Using SevenNet-0 in SevenNet 0.13.0, we calculate the Young's modulus of 10 crystals that contain aluminium, one at a time, until we find one at 100.3 GPa within 6.0 GPa. For each candidate, the mean nearest-neighbour distance is already known from earlier calculations. The values are collected in the following table.

\begin{tabular}{lr}
\hline
candidate & mean nearest-neighbour distance (Å) \\
\hline
BaHfAl2O6 (P4/mmm) & 2.0084 \\
VMnZnAl9 (P-6m2) & 2.6175 \\
Al4BP5 (Cm) & 2.2314 \\
AlGa2As3 (C222\_1) & 2.4805 \\
LaAl2 (cubic Laves) & 3.0449 \\
Al4NiIr2Ru (Cmmm) & 2.5745 \\
TiNbAl5Cu2Rh5 (P4mm) & 2.5853 \\
CaLaAlO4 (I4mm) & 2.0644 \\
AlCoNi (half-Heusler) & 2.3714 \\
Al3P2N (P3m1) & 2.1282 \\
\hline
\end{tabular}

For crystals that contain aluminium, earlier results point to an opposite trend: a larger mean nearest-neighbour distance mostly means a lower Young's modulus. That trend guides our choice.

We begin with CaLaAlO4, which gives 194.7 GPa.

That is too high, so next we take a crystal with a larger mean nearest-neighbour distance: TiNbAl5Cu2Rh5, whose mean nearest-neighbour distance is 2.5853 Å. It gives 82.8 GPa.

Joining the last two results with a straight line points to a mean nearest-neighbour distance of about 2.5038 Å. Among the remaining crystals, AlGa2As3 is closest with 2.4805 Å. It yields 74.5 GPa.

AlGa2As3 did not behave as the rule of thumb suggested: its result moved away from the target. So the mean nearest-neighbour distance is not the whole story, and we keep searching. We are too low, which points to a crystal with a smaller mean nearest-neighbour distance. With 2.3714 Å, AlCoNi fits, and it gives 93.9 GPa.

Drawing a straight line through the last two results, we expect the target near a mean nearest-neighbour distance of 2.3354 Å. The closest remaining candidate is Al4BP5, at 2.2314 Å, which gives 98.8 GPa.

So this crystal is the one we were searching for, and we can stop here.